The aim is to find the biaxial strain in the (0001) plane at which the volume per atom of Sc2GaInO6 (P-3m1) reaches 11.638 Å³, within 0.030 Å³. Calculations with LDA in GPAW 26.7.0 answer this. Only the settings -2, -1, 0, +1 and +2 % are accessible in the calculations.

Starting at 0 %, the calculation returns 11.733 Å³. It is known that stretching a crystal usually gives it more volume. With the current value too high, this fixes the side on which the next setting lies. The run at -1 % gave 11.576 Å³. The target of 11.638 Å³ lies between the results for -1 % and 0 %. These two settings are neighbours among those available. Neither result lies within the tolerance. The closer of the two is -1 %, with 11.576 Å³. A straight line between the two results reaches the target at about -0.6 %.